The biaxial strain in the (100) plane at which the band gap of AlAgS2 (I-42d) reaches 2.397 eV, within 0.004 eV, is determined from calculations with SCAN in VASP. The structures used here were obtained from a previous relaxation with HSE06. The set of settings for which runs are possible is limited to -2, -1, 0, +1 and +2 %.

The search is started at 0 %, which yields 2.434 eV. The result exceeds the target. The direction of change cannot be inferred from one run alone, so a second run is made at −1 %. It gives 2.442 eV.

The result moved away from the target, and the search is continued in the opposite direction at +1 %, where 2.395 eV is obtained. The target value, 2.397 eV, is thus reached within the tolerance, and the search was stopped.

The runs are summarized below in chronological order.

```
strain (%)  band gap (eV)
0                   2.434
−1                  2.442
1                   2.395
```